The mean nearest-neighbour distance is to be 2.6009 Å, within 0.0200 Å, for one of 8 crystals that contain chlorine. Candidates are calculated singly with PET-MAD-S 1.6, using UPET.

The table gives the known mean atomic mass of each candidate.

```
candidate      structure  mean atomic mass (u)
Pb5Br8Cl2           P4/n                 116.4
Rb2InAgBrCl5        I4mm                  65.1
Cs2Pb2IBr2Cl3       Pmm2                 107.3
CuAgCl2             R-3m                  60.6
Pb2SbCl             P3m1                 142.9
Cs2NaLaCl6         Fm-3m                  64.0
LuTiClO3            C2/m                  51.0
Cs3BrCl2           P-6m2                  91.6
```

For crystals that contain chlorine, earlier results show the mean nearest-neighbour distance is mostly larger where the mean atomic mass is higher. That points the way.

1. First, Cs2Pb2IBr2Cl3: 3.1051 Å.
2. The value is too high. Moving to a lower mean atomic mass, Rb2InAgBrCl5 (65.1 u) gives 2.7876 Å.
3. Above target, so the next candidate has a lower mean atomic mass. This is LuTiClO3, at 51.0 u, giving 2.0686 Å.
4. From the last two results, a straight line places the target at about 61.4 u in mean atomic mass. We take CuAgCl2 (60.6 u) and obtain 2.5965 Å.

We have found the crystal matching 2.6009 Å, after four runs.